From 11 germanium-doped crystals, a crystal is to be identified whose substitution energy is 5.4 eV, within 0.1 eV. The substitution energy is obtained one candidate at a time from PBE calculations in the unnamed code.

The change in volume per atom of each candidate is known from earlier calculations and is listed below.

```
candidate     crystal structure                      defect  change in volume (%)
La3Ga2In3Tl                  P3  Ge-doped, cell of 27 atoms                  -0.2
Al2GaP3                      Cm  Ge-doped, cell of 24 atoms                   0.5
ZnSiN2                     P3m1  Ge-doped, cell of 36 atoms                   5.3
Fe4AsP                     P4mm  Ge-doped, cell of 24 atoms                  -1.0
B2PN                       P3m1  Ge-doped, cell of 36 atoms                   0.5
Ni3Pd2Pt3Si4                 Pm  Ge-doped, cell of 24 atoms                   1.1
AlInBiAs                    R3m  Ge-doped, cell of 28 atoms                   0.2
AlB2P3                   Cmc2_1  Ge-doped, cell of 72 atoms                  -0.1
Mg6BiSbAs2                 Fmm2  Ge-doped, cell of 50 atoms                  -0.1
Ga4In2Sb5P                   Pm  Ge-doped, cell of 24 atoms                  -2.1
YSc2N3                     Cmcm  Ge-doped, cell of 24 atoms                   5.7
```

Earlier results for germanium-doped crystals show that those with a larger change in volume per atom mostly have a higher substitution energy. This guides the choice of candidates. The search begins with Ge-doped ZnSiN2. Its substitution energy is calculated to be 3.8 eV. Since the value is too low, a candidate with a larger change in volume per atom is chosen, namely Ge-doped YSc2N3 (5.7 %). The calculation gives 5.4 eV. As this agrees with the target value of 5.4 eV within the tolerance, this crystal is the one sought.